Calculations with PET-OMat-S in UPET are used, one candidate at a time, to find which of 12 films with (10-11) faces reaches a surface energy of 0.603 J/m², allowing 0.080 J/m². The table below lists the mean nearest-neighbour distance for each candidate, taken from earlier calculations.

| candidate | crystal structure | film | mean nearest-neighbour distance (Å) |
|---|---|---|---|
| Pt3Te4(10-11) | R-3m | 10.4 Å | 2.625 |
| AgAu4(10-11) | R-3m | 10.1 Å | 2.859 |
| Fe4Co(10-11) | R-3m | 6.2 Å | 2.414 |
| NbCo6Ge6(10-11) | P6/mmm | 7.5 Å | 2.418 |
| CaAl2Ge2(10-11) | P-3m1 | 6.5 Å | 2.599 |
| Al(10-11) | R-3m | 5.8 Å | 2.571 |
| Li3In2(10-11) | R-3m | 3.9 Å | 2.900 |
| Mn4Cu(10-11) | R-3m | 8.5 Å | 2.373 |
| Bi(10-11) | R-3m | 11.3 Å | 3.110 |
| Ta2NbC3(10-11) | P-62m | 7.5 Å | 2.078 |
| VCo6Ge6(10-11) | P6/mmm | 11.2 Å | 2.403 |
| SrCd2As2(10-11) | P-3m1 | 6.8 Å | 2.788 |

Within films with (10-11) faces, previous results suggest that a larger mean nearest-neighbour distance usually comes with a lower surface energy, so the mean nearest-neighbour distance serves as a guide.

Starting with VCo6Ge6(10-11), the calculation gives 1.449 J/m². Since the result lies above the target, the next candidate should have a larger mean nearest-neighbour distance. The crystal Pt3Te4(10-11), with 2.625 Å, gives 0.645 J/m². With this the result falls inside the tolerance, which identifies the crystal that was looked for.